A crystal with a chosen Debye temperature from among crystals that contain cadmium

Which of 8 crystals that contain cadmium has a Debye temperature of 197.99 K, within 4.00 K? We calculate the Debye temperature one candidate at a time with PET-OMAD-S in UPET 0.3.1. We list the known mean atomic mass for each candidate here.

| candidate | mean atomic mass (u) |
|---|---|
| BeCdSeS (Pmm2) | 58 |
| MgCdO2 (Pmmn) | 42 |
| ZnCdTeSe (Pmm2) | 96 |
| Mg5Cd (P-62m) | 39 |
| BeCd3Se2S2 (P3m1) | 71 |
| BeCdSeS (R3m) | 58 |
| Zn2Cd3Se2S3 (R3m) | 72 |
| ZnCd2Te3 (P3m1) | 112 |

We are guided by a trend from earlier results for crystals that contain cadmium: a higher mean atomic mass mostly comes with a lower Debye temperature.

Starting with MgCdO2, we obtain a Debye temperature of 492.50 K. To bring the value down, the search moves to a higher mean atomic mass and takes ZnCdTeSe (96 u), which gives 197.32 K. That matches the target of 197.99 K, so this is the crystal sought.